## Finding the thickness of a film with (11-20) faces that gives Sc2SeC (R3m) a chosen surface energy

Our task concerns Sc2SeC (R3m). We look for the thickness of a film with (11-20) faces at which its surface energy is 0.61 J/m², within 0.02 J/m². The calculations use PBE and run in Quantum ESPRESSO. Keep in mind that only a few settings are available. They are 5.7, 7.6, 9.5 and 11.4 Å.

At 11.4 Å, the first calculation yields 0.10 J/m². A result that is too low at the outermost setting leaves only one direction open. The subsequent run therefore used 7.6 Å, for which the value was 0.67 J/m². The results at 7.6 Å and 11.4 Å bracket the target. We choose 9.5 Å, a setting between the two. The result is 0.62 J/m². The result is close enough to the target of 0.61 J/m². We can stop the search now.